## Which of the crystals of space group P6/mmm has the wanted bulk modulus

Goal: a bulk modulus of 56 GPa, within 3 GPa, among 10 crystals of space group P6/mmm. The bulk modulus comes from PBEsol calculations in VASP, one candidate at a time.

The following table shows the mean nearest-neighbour distance of the candidates, as obtained in earlier calculations.

| candidate | mean nearest-neighbour distance (Å) |
|---|---|
| TlBi2 | 3.28 |
| SrIn2 | 3.11 |
| Li2Pt | 2.48 |
| In2Ni3Ag | 2.58 |
| La2Al3Ga3Pd4 | 2.70 |
| Li2LaAl3 | 2.77 |
| YP2 | 2.59 |
| Li2Ag | 2.62 |
| SrAl2 | 2.91 |
| SrGa2 | 2.79 |

For crystals of space group P6/mmm, those whose mean nearest-neighbour distance is larger have mostly had a bulk modulus that is lower, according to earlier results. That guides which candidate comes next. SrIn2 is calculated first and gives 36 GPa. Too low, so I pick SrAl2, whose mean nearest-neighbour distance is smaller at 2.91 Å. Its result is 35 GPa. SrAl2 does not follow the rule of thumb: its result moved away from the target. So mean nearest-neighbour distance is not the whole story. The search goes on. Since the value is too low, a smaller mean nearest-neighbour distance is needed. Li2LaAl3 has 2.77 Å and gives 57 GPa. So this is the crystal that fits the target of 56 GPa. The search ends after three runs.